The task is to find the biaxial strain in the (001) plane giving ScTaO4 (Cmmm) a band gap of 2.986 eV, to within 0.005 eV. Runs are done with SCAN in GPAW. All calculations use structures relaxed with PBE. At present, runs can be done only at -3.6, -2.4, -1.2 and 0 %.

At 0 %, the first run gives 2.914 eV. Result of the first run: too low, at the end of the range of settings. The search therefore continues on the one remaining side, with -1.2 %, which gives 2.957 eV.

The last two runs, joined by a straight line, point to about -2.0 %. The nearest setting available is -2.4 %, which gives 2.987 eV. That lies within tolerance of the target of 2.986 eV. The search ends after three runs.